Here I try to find, out of 9 crystals of space group Pmmn that contain sulfur, one whose mean nearest-neighbour distance is 3.0183 Å within 0.0200 Å. Each candidate is calculated separately with PBE in VASP. I already have the mean atomic mass for every candidate, as listed here.

| candidate | mean atomic mass (u) |
|---|---|
| ZrHfS4 | 66 |
| Sn2SeS | 87 |
| Pb2SeS | 131 |
| CdZnS2 | 60 |
| CdPbTeS | 120 |
| GePbTeS | 110 |
| Ge2SeS | 64 |
| SnPbTeS | 121 |
| ZnPbTeS | 108 |

In earlier results for crystals of space group Pmmn that contain sulfur, the mean nearest-neighbour distance mostly rises with the mean atomic mass, so a higher mean atomic mass points to a larger mean nearest-neighbour distance. I picked candidates on that basis.

The first candidate is Sn2SeS, with a mean nearest-neighbour distance of 2.9352 Å.

The last result falls short, so I turn to ZnPbTeS, whose mean atomic mass of 108 u is higher. This gives 2.7007 Å.

Contrary to the rule of thumb, ZnPbTeS took the value further from the target. The mean atomic mass clearly does not decide everything, and I go on. To bring the value up, I pick Pb2SeS, with a higher mean atomic mass (131 u), and get 3.0191 Å.

With this result, the search is complete. This is the crystal I was after.